## Finding a target electron affinity among sheets that contain sulfur

Which of 12 sheets that contain sulfur has an electron affinity of 3.483 eV, within 0.060 eV? We calculate the electron affinity with r2SCAN+rVV10 in VASP, one candidate at a time. These calculations use structures relaxed earlier with rev-vdW-DF2.

From earlier calculations, the candidates have the following band gaps:

| candidate | form | band gap (eV) |
|---|---|---|
| SnSO4 | single layer | 4.80 |
| FeC2S2N2 | 2 layers | 0.24 |
| Ge4SeS3 | single layer | 1.35 |
| Ge2SeS | single layer | 1.48 |
| GeS | 2 layers | 1.69 |
| Sn2SeS | 2 layers | 0.93 |
| VS2 | single layer | 0.48 |
| GeSnSeS | single layer | 0.84 |
| CrPS4 | 2 layers | 1.19 |
| WS2 | 3 layers | 1.36 |
| Sc2Ge2S5 | single layer | 1.18 |
| MnSnP2S6 | single layer | 1.65 |

The choice follows a trend seen in earlier results for sheets that contain sulfur. Those with a larger band gap mostly have a smaller electron affinity.

The search begins with GeSnSeS, whose electron affinity is 4.046 eV. That is too high, so the next candidate has a larger band gap: MnSnP2S6, at 1.65 eV. It gives 4.119 eV. The result for MnSnP2S6 breaks the expected trend and moves away from the target, so more than the band gap counts. Since the value is too high, we choose GeS, whose band gap is larger at 1.69 eV. Its result is 3.456 eV. The target is met by GeS, at 3.456 eV.